The aim of this part of the work was to locate the strain along [100] under uniaxial stress for which the minimum direct gap of Al2GaN3 (Cm) equals 4.39 eV within a tolerance of 0.01 eV. The calculations were carried out with HSE06@PBE in GPAW 26.7.0. The structures entering the calculations were taken from an earlier relaxation with PBE. Since runs are possible only at 0, +1, +2 and +3 %, the answer is restricted to these values.

Starting at +2 %, we obtain 4.31 eV.

The value is below the target, but a single point cannot reveal which way to move, so a further calculation at +1 % was performed. It gives 4.39 eV.

This value lies within the tolerance, so the search was complete after two runs.